HSE06 calculations in the unnamed code are used to identify, among 9 crystals of three elements, a crystal whose effective electron mass equals 0.778 mₑ within 0.020 mₑ. One candidate is calculated at a time. All calculations were carried out on structures previously relaxed with r2SCAN.

For each candidate, the minimum direct gap obtained in earlier calculations is summarised in the table below.

```
candidate        minimum direct gap (eV)
MgCdO2 (P4/nmm)                    2.982
Zn3HgS4 (P3m1)                     1.884
Al4AsP3 (R3m)                      3.014
Li2GeF6 (P321)                     9.095
Hf3SnO8 (Cmmm)                     3.726
In4AsP3 (R3m)                      0.998
Hf3TiO8 (Cmmm)                     3.276
Li2SiF6 (P321)                    11.025
Ga4AsP3 (R3m)                      2.130
```

Candidates are selected on the basis that, for crystals of three elements, earlier results mostly link a larger minimum direct gap with a larger effective electron mass.

1. For MgCdO2, chosen as the starting candidate, the effective electron mass is found to be 0.277 mₑ.
2. A larger minimum direct gap is sought next because the value is too low, and Hf3SnO8, with a minimum direct gap of 3.726 eV, gives 0.639 mₑ.
3. Since this result is too low, a crystal with a larger minimum direct gap is selected next: Li2GeF6, with 9.095 eV, which gives 0.776 mₑ.

With this value, the target of 0.778 mₑ is reached, and this crystal was taken as the answer after three runs.